The lattice parameter c of Lu2S3 (R-3c) as a function of share of S replaced by O

This brief looks for the share of S replaced by O at which Lu2S3 (R-3c) has a lattice parameter c of 18.1304 Å, to within 0.2000 Å. The calculations use MACE-MPA-0+D3(BJ) and are run with MACE. For reference, the available settings are 0, 16.7, 83.3 and 100 %, and no others.

We begin at 100 %, which gives 14.7808 Å. Since the first run already used the outermost setting and fell short, only one side of the range is left to try. With 83.3 %, the value comes out at 15.3633 Å. The last two points define a straight line that meets the target at about 4 %. At 0 %, the closest available setting, the value is 18.0628 Å. That is close enough to the target of 18.1304 Å, and the search stops here.